Objective: a strain normal to the plane of −1.56 % ± 0.30 % for GeBi4Te7 (P-3m1), reached by adjusting the biaxial strain in the (0001) plane. Method: rev-vdW-DF2, run in VASP 6.6.1. The available settings are limited to -3, -1.5, +1.5 and +3 %, and no runs are possible in between.

The first run, at +3 %, gives −3.25 %. The result so far is too low, and a crystal that is stretched in a plane usually gets thinner across it. On that basis the search continues with −1.5 %, which returns 1.70 %. A straight line through the last two runs reaches the target at about +1.5 %. The nearest available setting, +1.5 %, gives −1.61 %. This agrees with the target within tolerance, which ends the search.